A longitudinal speed of sound of 9.2 km/s, to within 0.2 km/s, is the aim of a search among 14 crystals of space group I4/mmm. Candidates are calculated one at a time with PBEsol in the unnamed plane-wave code. Earlier calculations give the following values of the mean nearest-neighbour distance for the candidates.

| candidate | mean nearest-neighbour distance (Å) |
|---|---|
| AlCd2Cu5 | 2.547 |
| Sc2Ga4FeGe2 | 2.537 |
| BaNbSb2 | 3.023 |
| YSc2InN4 | 2.301 |
| Ti2NbN3 | 2.093 |
| Fe2Ni5Pd | 2.512 |
| Hf2TiMoN4 | 2.165 |
| Ti2MoCN2 | 2.109 |
| LiPt8 | 2.688 |
| PtRhIr2 | 2.712 |
| ZrHf2TiN4 | 2.206 |
| FeCo4Ni4 | 2.443 |
| K2Na3F5 | 2.324 |
| Fe3Co5 | 2.470 |

Earlier results for crystals of space group I4/mmm show that a larger mean nearest-neighbour distance mostly goes with a lower longitudinal speed of sound. This is used to guide the choice. The first candidate is AlCd2Cu5, for which a longitudinal speed of sound of 4.6 km/s is obtained. The value lies below the target. The next candidate, Ti2NbN3, has a smaller mean nearest-neighbour distance (2.093 Å) and yields 9.2 km/s. The target value of 9.2 km/s is reached with this crystal, after two runs in total.